Which of these 11 crystals of space group P4/mmm has a longitudinal speed of sound of 5.25 km/s, give or take 0.05 km/s? We work through them one by one with PET-MAD-S 1.6 runs in UPET. Earlier calculations give the mean nearest-neighbour distance for all candidates, collected in this table.

| candidate | mean nearest-neighbour distance (Å) |
|---|---|
| K2ClF | 2.9655 |
| LaSc2S4Cl | 2.5583 |
| Ga2Ru | 2.5396 |
| ThY | 3.5238 |
| Al2SbAs | 2.7596 |
| NaLiCl2 | 2.6953 |
| LaSc2S4I | 2.6169 |
| InH2F | 1.9410 |
| TaSF2 | 2.1096 |
| NbVC2 | 2.1732 |
| LaSc2S4Br | 2.5895 |

Among crystals of space group P4/mmm, a larger mean nearest-neighbour distance mostly goes with a lower longitudinal speed of sound in earlier results. We use that to guide the choice.

We started with LaSc2S4Br. Its longitudinal speed of sound comes out at 4.94 km/s. Below target. Next is Ga2Ru, with a smaller mean nearest-neighbour distance (2.5396 Å). Result: 5.24 km/s. This one fits 5.25 km/s within the tolerance, so the search ends here after two runs.